Using PBE in VASP, I look for the biaxial strain in the (0001) plane at which the mean nearest-neighbour distance of ZnCdSn2O6 (R3) equals 2.074 Å, within 0.001 Å. I can only run the calculations at -2.4, -1.6, -0.8 and 0 %, so the answer must be picked from these settings.

At 0 %, the first result is 2.088 Å.

The value so far is too high. Since stretching a crystal usually moves its atoms apart, I know which side to search on, and I try -0.8 % next. It gives 2.081 Å.

By a straight line through the two most recent points, the target lies at about -1.60 %. At -1.6 %, the closest setting I can use, I get 2.075 Å.

That is close enough to 2.074 Å, and the search ends.